Among 12 crystals that contain zirconium, one is sought whose formation energy equals -0.9189 eV/atom within 0.0900 eV/atom. The candidates are calculated one after the other with PBE in CP2K.

The mean nearest-neighbour distance of each candidate is known from earlier calculations and is listed below.

```
candidate           mean nearest-neighbour distance (Å)
ZrVMn (Imma)                                     2.6491
ZrSnTe4 (P-4m2)                                  2.9755
ZrHfSi2 (P2_1/m)                                 2.6014
ZrHfO4 (C2)                                      1.9491
BaSrZrSnO6 (F-43m)                               2.2702
ZrHfGe2O8 (P2)                                   1.9445
Zr2SiGeO8 (C2)                                   1.7407
Zr3TiSi4 (Pm)                                    2.5816
ZrMo5N6 (C2/m)                                   2.1769
Zr2Ge2SO (P4mm)                                  2.5251
ZrHfTi2Si2Ge2 (Pm)                               2.5947
ZrSnO4 (P-4m2)                                   2.0690
```

Since earlier results for crystals that contain zirconium show that a larger mean nearest-neighbour distance mostly accompanies a higher formation energy, this relation serves as a guide in choosing among the candidates.

For ZrHfO4, the first candidate, the calculation gives -3.2913 eV/atom.

The result lies below the target. The next choice is therefore ZrVMn, whose mean nearest-neighbour distance of 2.6491 Å is larger. Its result is -0.1570 eV/atom.

The last two results suggest, by a linear estimate, a mean nearest-neighbour distance of about 2.4789 Å. Zr2Ge2SO is closest among those left, at 2.5251 Å. It yields -1.2664 eV/atom.

A straight line through the last two results puts the target at a mean nearest-neighbour distance of about 2.5639 Å. Of the crystals left, Zr3TiSi4 comes nearest, with 2.5816 Å. It gives -0.8832 eV/atom.

The calculation for Zr3TiSi4 gives -0.8832 eV/atom, which lies within the tolerance. The search therefore ends after four runs.